Task: set the pressure so that the shortest interatomic distance of Cs3AuS (Pm-3m) is 3.31 Å, within 0.02 Å. Method: PBE. Program: the unnamed code. The choice of setting is limited to -1, 0, 0.3, 0.7, 1.5, 3, 5, 7.5 and 10 GPa.

First run at 0 GPa. Result: 3.34 Å. The value is too high. We know that pressure usually brings the atoms closer together. So we move to 3 GPa. The result is 3.11 Å. The last two runs define a straight line. It meets the target near 0.39 GPa. The closest setting is 0.3 GPa, which gives 3.30 Å. This is close enough. The search stops.